Here 9 crystals that contain carbon are screened for an elastic constant C33 of 416 GPa, with a tolerance of 20 GPa, by calculating one candidate after the other with MACE-MPA-0 in MACE.

Earlier calculations already give the formation energy for every candidate, as listed here:

```
candidate         formation energy (eV/atom)
HfSi7C8 (R3m)                        -0.1710
MgSiSeC (R3m)                         0.1138
TaNbCrC3 (P3m1)                      -0.3576
TaNb2CN2 (P-3m1)                     -0.8526
Ge7C (P3m1)                           0.3082
Hf3CN2 (I4/mmm)                      -1.6181
Ta2Nb2C3 (R3m)                       -0.5643
Si5Ge2SnC4 (R3)                       0.2514
HfTa2MoC4 (R3m)                      -0.5686
```

Among crystals that contain carbon, earlier results indicate that a higher formation energy usually goes with a lower elastic constant C33. That trend is used to guide the search.

Ge7C was calculated first and gives an elastic constant C33 of 139 GPa. That is too low, so the next candidate should have a formation energy that is lower: HfTa2MoC4, with -0.5686 eV/atom. It gives 563 GPa. The last two results, joined by a straight line, suggest a formation energy of about -0.2646 eV/atom. That makes TaNbCrC3 the next choice, with -0.3576 eV/atom, and it returns 498 GPa. A linear estimate from the last two results points to a formation energy of roughly -0.0914 eV/atom. The nearest remaining crystal is HfSi7C8 (-0.1710 eV/atom), and its result is 416 GPa. That matches the target of 416 GPa, and the search ends after four runs.